### Finding a target refractive index among crystals that contain sodium

We look for a crystal with a refractive index of 1.934 within 0.030 among 13 crystals that contain sodium. Each candidate gets its own PBEsol calculation in Quantum ESPRESSO. From earlier calculations we already know the minimum direct gap of every candidate. The table collects these values.

```
candidate	minimum direct gap (eV)
NaZnF3 (cubic perovskite)	5.37
NaNO3 (R-3c)	3.33
Na2PdH4 (I4/mmm)	2.15
NaScO2 (I4_1/amd)	3.53
NaN3 (C2/m)	4.34
CsNaYTlCl6 (F-43m)	4.27
Cs2NaYBr6 (Fm-3m)	4.18
NaSrP (half-Heusler)	1.81
NaBH4 (F-43m)	6.66
NaAsF6 (R-3)	5.12
NaCO2 (P2_1/c)	3.42
NaAsF6 (Fm-3m)	4.91
Cs2NaScBr6 (Fm-3m)	3.17
```

We let earlier results guide the choice: for crystals that contain sodium, the refractive index is mostly lower where the minimum direct gap is larger.

The first candidate is NaAsF6 (Fm-3m), and its refractive index comes out as 1.321. We need a smaller minimum direct gap and take Na2PdH4, with 2.15 eV. It returns 1.914. With this the target 1.934 is reached, and this crystal is our answer. The search uses two runs.